**Determination of the strain along [001] under uniaxial stress that gives SiGeSn2 (Pmm2) a specified uniaxial stress**

Calculations with PBE in VASP 6.6.1 are used to find the strain along [001] under uniaxial stress that brings the uniaxial stress of SiGeSn2 (Pmm2) to 0.302 GPa within 0.060 GPa. Only the following settings can be evaluated: -1, -0.5, +0.5 and +1 %.

The first run, at +1 %, gives 0.611 GPa. With the result too high, the next setting is chosen on the side indicated by physics: more stretching needs more tensile stress. The run at −0.5 % returns −0.301 GPa. Using a linear estimate from the last two runs, the target lies at about +0.49 %. The nearest available setting, +0.5 %, gives 0.305 GPa. This satisfies the tolerance, and the search is concluded.